## Which of the lead-doped crystals has the target change in volume per atom?

This search covers 13 lead-doped crystals. The goal is a change in volume per atom of 2.52 % within 0.20 %, and we calculate candidates one at a time using HSE06 in the unnamed plane-wave code. For each candidate, the distance to the site's neighbours from earlier calculations is as follows.

```
candidate    crystal structure                      defect  mean distance to neighbours (Å)
Y5Si3                 P6_3/mcm  Pb-doped, cell of 32 atoms                           3.2788
InAs                 rock salt  Pb-doped, cell of 32 atoms                           2.9485
BaMg2Ge2                I4/mmm  Pb-doped, cell of 25 atoms                           2.9589
SrAl4O7                   C2/c  Pb-doped, cell of 48 atoms                           2.1823
Cu3AsS4                 Pmn2_1  Pb-doped, cell of 32 atoms                           2.8097
AlRu                 CsCl type  Pb-doped, cell of 32 atoms                           2.8006
GeSn4Te5                    I4  Pb-doped, cell of 40 atoms                           3.1854
GaCd2AgTe4               I-42m  Pb-doped, cell of 32 atoms                           2.9805
Cu2ZnSnS4                  I-4  Pb-doped, cell of 32 atoms                           2.7554
In2Si2O7                  C2/m  Pb-doped, cell of 33 atoms                           2.3458
SrCaSb                  I4/mmm  Pb-doped, cell of 30 atoms                           3.4133
Zn2Sn2Sb3As                 C2  Pb-doped, cell of 32 atoms                           2.8409
Ga4InCu3O8                Pmm2  Pb-doped, cell of 32 atoms                           2.1509
```

For lead-doped crystals, earlier calculations suggest that the distance to the site's neighbours and the change in volume per atom tend to move in opposite directions: a larger distance to the site's neighbours mostly means a smaller change in volume per atom. That guides which candidate to try. Our first calculation is for Pb-doped SrCaSb and gives 0.29 %. Too low a value calls for a smaller distance to the site's neighbours. The candidate Pb-doped Cu3AsS4, with 2.8097 Å, is calculated next and gives 4.76 %. A linear estimate based on the last two results gives a distance to the site's neighbours of roughly 3.1122 Å. Among those left, Pb-doped GeSn4Te5 is closest at 3.1854 Å. Its result is 1.14 %. The linear estimate from the last two results is a distance to the site's neighbours of about 3.0422 Å. We take Pb-doped GaCd2AgTe4, at 2.9805 Å the nearest one left, and get 2.47 %. That fits the target of 2.52 %, so this crystal is the answer.